Goal: a density of 3.93 g/cm³ (within 0.20 g/cm³) for KCl (rock salt), reached by changing the share of K replaced by Tl. Calculations were done with PBE in VASP 6.6.1. Runs were only possible at 0, 25, 50 and 100 %.

Starting at 25 %, we obtained 2.91 g/cm³. Because the value was too low and one run gave no direction, we made a second run at 0 %. It came out at 1.91 g/cm³. The last two runs, joined by a straight line, pointed to about 50 %. The next run was at 50 %, the nearest available setting, and gave 3.88 g/cm³. This was within the tolerance, so the search ended after three runs.